Goal of this workflow: among 8 crystals with the Heusler structure, find one whose Fermi velocity is within 0.200 ×10⁵ m/s of 3.190 ×10⁵ m/s. The candidates are calculated one at a time in SIESTA at the vdW-DF-C09 level.

For reference, the candidates and their mean nearest-neighbour distances from earlier calculations are:

```json
[
  {"candidate": "MgCdAg2", "mean nearest-neighbour distance (Å)": 2.861},
  {"candidate": "TiGaNi2", "mean nearest-neighbour distance (Å)": 2.528},
  {"candidate": "YInAu2", "mean nearest-neighbour distance (Å)": 2.988},
  {"candidate": "TiAlNi2", "mean nearest-neighbour distance (Å)": 2.534},
  {"candidate": "LuMnRh2", "mean nearest-neighbour distance (Å)": 2.738},
  {"candidate": "MnAlCo2", "mean nearest-neighbour distance (Å)": 2.445},
  {"candidate": "InNi2Sn", "mean nearest-neighbour distance (Å)": 2.714},
  {"candidate": "TiInNi2", "mean nearest-neighbour distance (Å)": 2.621}
]
```

Earlier results for crystals with the Heusler structure show that those with a larger mean nearest-neighbour distance mostly have a higher Fermi velocity. This guides which candidate to try next. To begin, we calculate MgCdAg2 and obtain 13.931 ×10⁵ m/s. Too high, so we pick a candidate with a smaller mean nearest-neighbour distance. MnAlCo2 has 2.445 Å and gives 1.510 ×10⁵ m/s. A linear estimate from the last two results points to a mean nearest-neighbour distance of roughly 2.501 Å. We take TiGaNi2, at 2.528 Å the nearest one left, and obtain 2.891 ×10⁵ m/s. A straight line through the last two results puts the target at a mean nearest-neighbour distance of about 2.546 Å. Of the candidates left, TiAlNi2 comes nearest with 2.534 Å, and it gives 3.121 ×10⁵ m/s. The result lies within the tolerance, which makes this crystal the answer.